There are 10 crystals that contain indium to choose from. The aim is a minimum optical phonon frequency of 24.5 cm⁻¹, within 3.0 cm⁻¹. Candidates are calculated one after the other with PET-OMat-S in UPET. Each candidate's bulk modulus is available from earlier calculations. These values appear in the table that follows.

```
candidate    structure  bulk modulus (GPa)
GaIn4Sb5           R3m                39.0
TaInCoRu          P4mm               167.0
LuInCo2           Pmma                93.7
AlIn7Sb5As3       P3m1                41.6
Ga2InSbP2         Imm2                56.6
Al3Ga3In2N8         Pm               159.0
AlGa2In2P5          Cm                69.2
Al3GaIn2Sb6       P3m1                43.5
Al3InSb3As          Cm                49.0
Y3Sc2InN6         P2/m               160.4
```

We draw on earlier results for crystals that contain indium. In these, a higher bulk modulus usually comes with a higher minimum optical phonon frequency. The search is guided accordingly.

A first calculation, for AlGa2In2P5, gives a minimum optical phonon frequency of 61.8 cm⁻¹. The value is too high. A lower bulk modulus is called for, so GaIn4Sb5 comes next (39.0 GPa). The result is 22.5 cm⁻¹. This is the crystal we were looking for.